Using PBEsol in the unnamed plane-wave code, we searched for the pressure at which Ti2Si3C5 (P3m1) has a lattice parameter c of 12.6542 Å, within 0.0200 Å. Only 0, 5, 10 and 20 GPa are available as settings for the runs.

At 10 GPa, the result is 12.8153 Å. The current result is too high. Because pressure usually shortens the lattice parameters, the search moved to 20 GPa, which gave 12.6442 Å. This is within the tolerance, and the search ends. The exact value of 12.6542 Å corresponds to about 19.42 GPa, interpolated between the runs.